Search over strain along a shortest lattice vector under uniaxial stress for the wanted minimum direct gap of ScBiSb2Te4Se2 (single layer)

We want the strain along a shortest lattice vector under uniaxial stress at which the minimum direct gap of ScBiSb2Te4Se2 (single layer) comes to 1.071 eV, give or take 0.005 eV, and we are finding it with PBE in VASP 6.6.1. The available settings are -1.5, 0, +1.5 and +3 %, and nothing in between can be run.

We started at 0 % and got 1.027 eV.

That is too low, and one run doesn't tell us which way to go, so we tried -1.5 % next. It gives 0.978 eV.

A straight line through the last two runs reaches the target at about +1.3 %. The nearest setting we can use is +1.5 %, which gives 1.056 eV.

Since the last step was in the right direction but too short, we pushed on to +3 %, which gives 1.070 eV.

This is close enough to the target of 1.071 eV, and we stop after four runs.